# Which biaxial strain in the (0001) plane gives MgZnO2 (R-3m) the minimum optical phonon frequency we want

You want to know what biaxial strain in the (0001) plane brings the minimum optical phonon frequency of MgZnO2 (R-3m) to 168.3 cm⁻¹, give or take 1.0 cm⁻¹. I find out with PBEsol in VASP. Keep in mind that the setup allows -4.5, -3, -1.5 and 0 % and nothing else.

The first run, at 0 %, gives 165.1 cm⁻¹. A value below the target came from the very first run, which used an extreme setting. Only the settings on the opposite side are left, and −1.5 % is tried next, giving 170.6 cm⁻¹. Although 168.3 cm⁻¹ falls between the results for the neighbouring settings −1.5 % and 0 %, neither of them comes within the tolerance, so the search ends without a match. Of the two, −1.5 % comes closest with 170.6 cm⁻¹, and interpolating linearly between them puts the target near −0.9 %.